The task is to find the thickness of a film with (110) faces at which BaSe (rock salt) has a surface energy of 0.540 J/m², to within 0.001 J/m². The calculations use SevenNet-l3i5 in SevenNet. Our choice is restricted to 4.7, 9.4, 14.1 and 18.9 Å, because these are the only settings at which a run can be done.

The starting run at 14.1 Å comes out at 0.537 J/m². Too low. With only one point we do not yet know which way to move, so we run at 9.4 Å and get 0.517 J/m². That moved us away from the target. The next run is at 18.9 Å, on the other side, and gives 0.540 J/m². This matches the target of 0.540 J/m² within the tolerance, so the search stops after three runs.